## Finding the pressure that gives LuScSi2O7 (C2) a specified density

For LuScSi2O7 (C2), the pressure is sought at which the density equals 5.00 g/cm³ within a tolerance of 0.01 g/cm³. The calculations are done with PBEsol in GPAW 26.7.0. Only the settings 0, 2, 4 and 8 GPa are available for the runs.

A first run is made at 2 GPa. It gives 4.94 g/cm³. It is known that pressure raises the density. As the value so far is too low, the next setting lies on the side this indicates, and the run at 4 GPa gives 5.00 g/cm³. This lies within the tolerance of the target value, and no further runs are needed.